To find the strain along [001] under uniaxial stress at which ZrTiSiGe (Pmmm) attains a Fermi velocity of 3.881 ×10⁵ m/s, within 0.010 ×10⁵ m/s, we performed a series of r2SCAN calculations with VASP. Since runs are possible only at 0, +1, +2 and +3 %, the answer is restricted to these values.

We began at 0 %, where the calculation yields 3.852 ×10⁵ m/s. The opening run used an extreme setting and fell short of the target. This left settings on only one side to test, so +2 % was tried next and yielded 4.007 ×10⁵ m/s. As the target is bracketed by 0 % and +2 %, we next calculated at +1 %, which lies between them, and found 3.917 ×10⁵ m/s. The search closed without success. Of the two adjacent settings 0 % and +1 %, whose results enclose the target of 3.881 ×10⁵ m/s, 0 % comes nearer with 3.852 ×10⁵ m/s, but still lies outside the tolerance, as does the other. Interpolating linearly between them gives about +0.4 % for the target.